Selecting from crystals of three elements by bulk modulus

We have 8 crystals of three elements and want one with a bulk modulus of 59.32 GPa, give or take 3.00 GPa. The bulk modulus is obtained from PET-MAD-S 1.6 calculations in UPET 0.3.1, for one candidate after another.

The volume per atom of each candidate is known from earlier calculations and is listed below.

```
candidate,volume per atom (Å³)
CuPd2Sn (P2_1/m),15.50
InAu2Sb3 (Imm2),28.04
NaAgSe (P4/nmm),21.93
ZrPdSn (half-Heusler),21.37
HfNb2N3 (C2/m),11.07
SiGe3Sn2 (Cmc2_1),26.07
LaTeF (P6_3mc),28.19
InAu3Ge4 (P-3m1),20.76
```

In earlier results for crystals of three elements, candidates with a larger volume per atom have mostly had a lower bulk modulus, which points the search in a useful direction.

Our first choice is ZrPdSn. Its bulk modulus is 122.07 GPa. The result lies above the target. We therefore move to SiGe3Sn2, with a larger volume per atom of 26.07 Å³, and obtain 57.85 GPa. Since the result lies within the tolerance, this is the crystal sought and no further candidates need checking.